### Density of CsSb2Se4 (P-1) as a function of biaxial strain in the (001) plane

Question: at which biaxial strain in the (001) plane does the density of CsSb2Se4 (P-1) reach 5.31 g/cm³, within 0.01 g/cm³? We answer this with PBEsol calculations in VASP. Runs are only possible at 0, +1, +2 and +3 %.

At 0 %, the first calculation gives 5.49 g/cm³. The last result is too high. The relevant physics is that stretching a crystal usually lowers its density. +2 % lies on the side this suggests. Its result is 5.38 g/cm³.

A straight line through the last two runs reaches the target at about +3.3 %. The nearest available setting is +3 %, which gives 5.31 g/cm³. That is close enough to 5.31 g/cm³. We stop after three runs.